### Search over pressure for a given lattice parameter a of CdSnO2 (P4mm)

The aim of this series of runs is to find the pressure at which the lattice parameter a of CdSnO2 (P4mm) reaches 3.852 Å, within 0.002 Å. Each run is a PBEsol+D3 calculation in GPAW. Because runs are possible only at 0, 1, 2 and 3 GPa, any setting outside this list lies beyond what the data set can address.

At 0 GPa, the starting point, the calculation yields 3.882 Å. The value so far was too high, and since pressure usually shortens the lattice parameters, the search moved to 1 GPa, which gave 3.869 Å. A linear estimate from the last two runs places the target near 2.3 GPa, so the next run is made at the nearest available setting, 2 GPa. It yields 3.860 Å. According to a linear estimate based on the last two runs, the target is reached at about 2.9 GPa. The nearest available setting is 3 GPa, where the result is 3.851 Å. The result falls within the tolerance around the target 3.852 Å, which ended the search after four runs.